**Finding the biaxial strain in the (001) plane that sets the density of Mg3Zn3W2N8 (Pm)**

Question: at which biaxial strain in the (001) plane does the density of Mg3Zn3W2N8 (Pm) reach 6.17 g/cm³, within 0.02 g/cm³? We answer this with PBEsol calculations in VASP. The list of possible settings is fixed: -1.5, 0, +1.5 and +3 %. Runs at other settings are not possible.

We start at +1.5 %. The result is 6.12 g/cm³. So far the result is too low. From physics, stretching a crystal usually lowers its density. The next setting is chosen on the side this points to. −1.5 % gives 6.33 g/cm³. The runs at −1.5 % and +1.5 % lie on either side of the target. A run at 0 %, between them, gives 6.23 g/cm³. The search ends without a match. The target, 6.17 g/cm³, falls between the results for the neighbouring settings 0 % and +1.5 %. Both miss it by more than the tolerance. +1.5 % comes closest, at 6.12 g/cm³. Interpolating linearly gives about +0.8 %.